**Finding the right band gap among crystals that contain sulfur**

We looked among 10 crystals that contain sulfur for one whose band gap came to 1.3 eV, within 0.1 eV, calculating one candidate after another with PBEsol+D3(BJ) in GPAW 26.7.0. The atomic positions and cells came from an earlier relaxation with PBEsol. The mean atomic mass was already known for every candidate, as the table below lists.

```
candidate	mean atomic mass (u)
AlGa2InS6 (Cm)	47.4
SiS2 (I-42d)	30.7
ZnBeS2 (P3m1)	34.6
Sn2SeS3 (R-3m)	68.8
Hg10TeSe8S (Cm)	139.9
Hg6TeSeS4 (P3m1)	128.2
SiSnSe2S2 (C2)	61.5
Mg2HgTeSeS (Pm)	81.3
Sn4TeSeS6 (R3m)	72.8
AgBiS2 (R-3m)	95.2
```

Among crystals that contain sulfur, a higher mean atomic mass had mostly gone together with a smaller band gap in earlier results. The search made use of this. First came ZnBeS2, and its band gap turned out to be 3.1 eV. Too high, and the search moved to a higher mean atomic mass, choosing AgBiS2 (95.2 u), which gave 0.3 eV. The last two points, on a straight line, placed the target at a mean atomic mass of about 73.6 u. Among those left, Sn4TeSeS6 with 72.8 u came closest. Its result was 0.2 eV. Sn4TeSeS6 went against the rule of thumb and moved the result away from the target. Other factors besides the mean atomic mass were at work, and the search continued. With the result too low, the next pick was AlGa2InS6, whose mean atomic mass was lower at 47.4 u. It gave 1.4 eV. This was the crystal in question, since its value lay within the tolerance of the target.